Screening crystals of space group I-4m2 for a given mean nearest-neighbour distance

A mean nearest-neighbour distance of 2.55 Å, within 0.04 Å, is sought among 12 crystals of space group I-4m2. Candidates are calculated one after another with r2SCAN in VASP 6.6.1. The mean atomic mass of each candidate is already known. It is listed below.

```
candidate   mean atomic mass (u)
CdHgTeSe                  129.89
In3As2N                    84.72
LuNbSiGeO8                 41.38
Zn3Hg2Te5                 123.53
CaMgNCl                    28.46
In5As4P                    90.48
HfTiS4                     59.10
TaAlSiGeO8                 36.39
Ga3Sb2As                   87.94
Cd3TeS2                    88.16
Al2GaAs3                   58.08
Ga2InN3                    49.38
```

Earlier results for crystals of space group I-4m2 show that those with a higher mean atomic mass mostly have a larger mean nearest-neighbour distance. This trend guided the choice of candidates.

First, In5As4P is tried. It gives a mean nearest-neighbour distance of 2.62 Å. The result is too high. The next crystal, In3As2N, has a lower mean atomic mass of 84.72 u. It yields 2.44 Å. This lies below the target. A higher mean atomic mass is needed. Cd3TeS2 has 88.16 u and gives 2.61 Å. This exceeds the target. Ga3Sb2As is chosen next, since its mean atomic mass of 87.94 u is lower. The result is 2.57 Å. This is the crystal that was looked for. No further crystals were checked.